Finding the pressure that gives NbPtSe4 (P2/m) a chosen lattice parameter b

At which pressure does the lattice parameter b of NbPtSe4 (P2/m) reach 3.597 Å, within 0.003 Å? Calculations with PBE+D3(BJ) in GPAW answer this. Runs can only be done at 0, 2, 4 and 6 GPa.

A first run at 0 GPa gives 3.624 Å.
So far the result is too high. It is known that pressure usually shortens the lattice parameters. This points to 2 GPa as the next setting, which gives 3.599 Å.
This result is close enough to the target, so no further run is needed.